# Selection from films with (100) faces that contain oxygen by electron affinity

From 8 films with (100) faces that contain oxygen, a crystal with an electron affinity of 1.28 eV, within 0.10 eV, is to be found. Candidates are calculated singly with optB88-vdW in SIESTA. All structures had been relaxed with PBEsol before the values were calculated. Values of band gap already calculated for the candidates are collected in the following table.

| candidate | crystal structure | film | band gap (eV) |
|---|---|---|---|
| BaZnSO(100) | Cmcm | 9.8 Å | 2.3 |
| Hf2N2O(100) | C2/m | 17.8 Å | 1.9 |
| SrZrO3(100) | Pnma | 11.6 Å | 3.6 |
| Ga2O3(100) | C2/m | 17.9 Å | 2.2 |
| LaNbSi2O8(100) | I-4m2 | 3.4 Å | 1.2 |
| Sr2ZrHfO6(100) | I4/m | 5.7 Å | 3.9 |
| HfGeO4(100) | Cmmm | 6.5 Å | 1.6 |
| ZrO2(100) | Pca2_1 | 10.5 Å | 3.5 |

In choosing among the candidates, use is made of the observation that, for films with (100) faces that contain oxygen, a larger band gap mostly goes with a smaller electron affinity.

1. The first candidate is SrZrO3(100), with an electron affinity of 2.29 eV.
2. This is too high, so a crystal with a larger band gap is taken next: Sr2ZrHfO6(100), with 3.9 eV. It gives 1.30 eV.

The search among the crystals ends here, since this one fulfils the condition.